Search over pressure for a target mean nearest-neighbour distance of Si3P4 (P6_3/m)

The aim is a mean nearest-neighbour distance of 2.247 Å for Si3P4 (P6_3/m), within 0.001 Å, and the pressure needed for it is determined by calculation (PBE+D3(BJ), SIESTA). The runs are limited to 0, 0.5, 1, 1.5 and 2 GPa, and no other settings can be calculated.

A first run was made at 1 GPa, giving 2.244 Å.

It is known that pressure usually brings the atoms closer together. As the current value is too low, 0 GPa is chosen for the next run, and a value of 2.251 Å is obtained.

A straight line through the last two runs reaches the target at about 0.57 GPa. The nearest available setting, 0.5 GPa, was run next and gave 2.247 Å.

This agrees with the target of 2.247 Å within the tolerance. The search is therefore completed, after three runs.